The task: find among 11 crystals of space group Amm2 one whose Debye temperature is 399.48 K, within 10.00 K. I worked through the candidates one at a time with PET-OMat-S in UPET 0.3.1. Earlier calculations already give the mean nearest-neighbour distance of each candidate, and I have collected them in the table below.

| candidate | mean nearest-neighbour distance (Å) |
|---|---|
| Pd4Pt2Ge3 | 2.54 |
| ZrHfTi2Si8 | 2.54 |
| VWB2 | 2.06 |
| Zr2CoAg | 2.65 |
| Mg6AgSb | 2.96 |
| MgZn2CdS4 | 2.41 |
| Hf3NbO8 | 2.07 |
| Pd5PtSi3 | 2.46 |
| Al2NiCu2Ag3 | 2.63 |
| Zr2NiPt | 2.73 |
| ZrHf3N2 | 2.24 |

Earlier results for crystals of space group Amm2 show that those with a larger mean nearest-neighbour distance mostly have a lower Debye temperature, and I used this to guide my choice. I began with ZrHf3N2 and got 383.26 K. The value is too low, so the next candidate has a smaller mean nearest-neighbour distance: Hf3NbO8, at 2.07 Å, giving 392.55 K. With this, the search is over: this crystal is the one I was after.